### Biaxial strain in the (001) plane as a control parameter for the phonon-limited electron mobility at 300 K normal to the strained plane of SrS (rock salt)

The aim was to identify the biaxial strain in the (001) plane at which SrS (rock salt) has a phonon-limited electron mobility at 300 K normal to the strained plane of 62.48 cm²/(V s), within 0.90 cm²/(V s). To this end, PBEsol calculations were carried out with Quantum ESPRESSO 7.5. The mobility also draws on other calculations: HSE06 bands from VASP, and GGA electron–phonon couplings from Quantum ESPRESSO. Runs can be performed only at the settings -1.5, -0.75, 0, +0.75 and +1.5 %, and no intermediate values are accessible.

The first calculation, performed at +0.75 %, yielded 50.51 cm²/(V s). As the result fell short of the target and one run does not indicate the direction, a second calculation was performed at 0 %, yielding 55.88 cm²/(V s). From a straight line through the two most recent points, the target is expected at about -0.92 %. The run at -0.75 %, the nearest available setting, yielded 60.06 cm²/(V s). Linear estimation from the last two runs gives approximately -1.18 %. The calculation was therefore performed at -1.5 %, the nearest setting available, and gave 62.28 cm²/(V s). The deviation from the target of 62.48 cm²/(V s) is smaller than the tolerance, and the search was stopped at this point.